The task is to find the biaxial strain in the (001) plane at which AgO (P4_2/mmc) has a strain normal to the plane of 0.841 %, within 0.200 %. The runs use PBEsol in VASP. Only the following settings are available: -1.6, -0.8, +0.8 and +1.6 %.

At +0.8 %, the first run gives -0.825 %.
Known from physics: a crystal that is stretched in a plane usually gets thinner across it. With the current value too low, the search moves to -1.6 % and obtains 1.727 %.
A straight line through the last two runs reaches the target at about -0.77 %. The nearest available setting is -0.8 %, which gives 0.852 %.
Since this lies within the tolerance of the target value, no further runs are needed.